**Finding the pressure that gives Sc3V3Bi2 (Amm2) a target density**

For Sc3V3Bi2 (Amm2), we seek the pressure at which the density equals 7.40 g/cm³ within 0.01 g/cm³, using PET-OMat-S calculations in UPET. For reference, the available settings are 0, 0.5, 1 and 2 GPa, and no others.

The search starts at 0 GPa, with a result of 7.19 g/cm³. The current value is too low. From physics, pressure raises the density, so the search steps to 1 GPa. This gives 7.30 g/cm³. From the last two runs, a linear estimate gives roughly 1.91 GPa. The next run is at 2 GPa, the nearest available setting, with a result of 7.40 g/cm³. The result meets the target within the tolerance, which ends the search after three runs.